Among 15 crystals of three elements, we look for a minimum direct gap of 1.66 eV, allowing a tolerance of 0.20 eV. The minimum direct gap is computed with PW91+SOC in GPAW 26.7.0, one candidate at a time. The crystal structures had been relaxed with PBEsol before these calculations. For all candidates, the mean atomic mass is known in advance, as given in the following table.

```
candidate  structure  mean atomic mass (u)
NaAsF6         Fm-3m                    26
NaSbF6         Fm-3m                    32
Zn2SeS         P-4m2                    60
MgGeN2          P3m1                    31
NaPF6          Fm-3m                    21
Ga2AsP         P-4m2                    61
GaAlAs2        P-4m2                    62
MgSiN2          P3m1                    20
Al3SbP2        I-4m2                    44
GaAlN2          P3m1                    31
Al2AsP         P-4m2                    40
Ga3SbP2        I-4m2                    65
GaInN2         P-4m2                    53
InBN2          P-4m2                    38
ScInN2         P-4m2                    47
```

Among crystals of three elements, a higher mean atomic mass has mostly gone together with a smaller minimum direct gap in earlier results, and the choice of candidates is guided by this. The search begins with NaSbF6. Its minimum direct gap is 5.07 eV. Because this is too high, the search moves to Zn2SeS, a crystal with a higher mean atomic mass of 60 u. Its result is 1.55 eV. No further crystals need to be examined, since this one meets the target within the tolerance.